Calculations at the PBEsol level with GPAW were used to find the biaxial strain in its plane for which the film height of Mg2Cd2I5Cl3 (single layer) equals 3.48 Å to within 0.01 Å. Only the settings 0, +1, +2 and +4 % could be sampled in the calculations.

The search was started at 0 %, where 3.56 Å was found. The first run sat at the edge of the available settings and exceeded the target. The search therefore moved inward to +1 %, where the result was 3.52 Å.

Linear estimation from the last two runs gives approximately +2.0 %. The calculation was therefore performed at +2 %, the nearest setting available, and gave 3.48 Å. The deviation from the target of 3.48 Å is smaller than the tolerance, and the search was stopped at this point.